VW (Cmmm): finding the biaxial strain in the (001) plane that gives a chosen in-plane stress

The task is to find the biaxial strain in the (001) plane that gives VW (Cmmm) an in-plane stress of −8.54 GPa, to within 0.80 GPa. The in-plane stress is calculated with PBEsol in Quantum ESPRESSO 7.5. The available runs are limited to -2, -1, +1 and +2 %.

A first calculation at −1 % gives −4.03 GPa.
At this stage the value is too high. Because more stretching needs more tensile stress, the search moves to −2 %. The result is −8.33 GPa.
This value is close enough to the target of −8.54 GPa. No further run is needed.